Which of the films that contain scandium has the wanted ionisation energy

Among 8 films that contain scandium, we look for an ionisation energy of 7.861 eV with a tolerance of 0.100 eV. The ionisation energy of each candidate is calculated with HSE06 in VASP, one at a time. All structures had first been relaxed with r2SCAN. The properties were then calculated with another method. From earlier calculations, the band gap of every candidate is already known:

| candidate | crystal structure | film | band gap (eV) |
|---|---|---|---|
| ScAlN2(11-20) | R3m | 11.5 Å | 2.9 |
| MgScGa(110) | half-Heusler | 9.0 Å | 0.4 |
| ScAl2GaO6(10-10) | P-3m1 | 8.2 Å | 4.1 |
| ScNbO4(001) | P2/c | 5.1 Å | 4.3 |
| ScGaN2(11-20) | P3m1 | 6.7 Å | 3.0 |
| ScInO3(11-20) | P3m1 | 6.7 Å | 3.3 |
| Sc2GeTe3Se(010) | Imm2 | 5.8 Å | 1.2 |
| ScTaO4(100) | I-4m2 | 5.9 Å | 3.6 |

For films that contain scandium, earlier results give a useful rule: when the band gap is larger, the ionisation energy is mostly higher too. The choice below follows this rule.

We start with Sc2GeTe3Se(010), which gives 4.984 eV.

The value is short of the target, so a crystal with a larger band gap comes next. For ScAl2GaO6(10-10), with 4.1 eV, the result is 7.218 eV.

Too low. Following the rule of thumb, we pick ScNbO4(001), with a larger band gap of 4.3 eV. The result is 7.840 eV.

This matches the target of 7.861 eV within the tolerance, so this crystal is the one we are looking for.